Which of 13 crystals of space group Pmmm has a Debye temperature of 403.58 K, within 5.00 K? To find out, the Debye temperature is calculated with EAM in LAMMPS, one candidate at a time.

The mean atomic mass of all candidates is already available and is shown below.

| candidate | mean atomic mass (u) |
|---|---|
| FeCoPt2 | 126.23 |
| Fe2CoAg | 69.62 |
| Fe3Pd4Pt | 98.54 |
| CoCu2Pt | 95.28 |
| TiTaMo2 | 105.18 |
| CoNi2Cu3 | 61.16 |
| Fe3Ni5Pt4 | 103.44 |
| CoCu3 | 62.39 |
| FeCoNi2 | 58.04 |
| FeCoPd2 | 81.90 |
| PdPt3 | 172.91 |
| FePd2Pt | 115.94 |
| TiTaW2 | 149.12 |

For crystals of space group Pmmm, previous calculations show that those with a higher mean atomic mass usually have a lower Debye temperature, and the search makes use of this trend.

1. First in line is CoCu2Pt, with a calculated Debye temperature of 290.65 K.
2. That is too low, so the next candidate should have a lower mean atomic mass: FeCoNi2, with 58.04 u. It gives 408.14 K.

That is within the tolerance, so this crystal is the one the search was looking for, found after two runs.